Task: find, among 11 crystals of space group I-4m2, a crystal whose transverse speed of sound is 3.8 km/s (tolerance 0.1 km/s). Method: MACE-MPA-0, program: MACE, one candidate per run. The candidates, with their known mean atomic mass:

| candidate | mean atomic mass (u) |
|---|---|
| Ta2Mo2CN | 96.6 |
| In2CuBiSe2 | 110.0 |
| Ga2InAs2P | 72.5 |
| In5As2P3 | 81.7 |
| In2CuAsSe2 | 87.7 |
| AlIn2Sb3 | 103.7 |
| In2CuSbSe2 | 95.5 |
| La2ZnMo3O10 | 49.4 |
| ZrHfSiGeO8 | 41.5 |
| HfSiGeSnO8 | 43.8 |
| FeCoNi2 | 58.0 |

Within crystals of space group I-4m2, earlier results show that candidates with a higher mean atomic mass mostly have a lower transverse speed of sound. The next candidate is chosen accordingly. For Ta2Mo2CN, the first candidate, the calculated transverse speed of sound is 2.4 km/s. The value is below the target. The next candidate, La2ZnMo3O10, has a lower mean atomic mass of 49.4 u and yields 2.5 km/s. Since the value is below the target, we move to a lower mean atomic mass and take ZrHfSiGeO8, whose mean atomic mass is 41.5 u. The result is 3.8 km/s. With 3.8 km/s, ZrHfSiGeO8 fulfils the condition after three runs.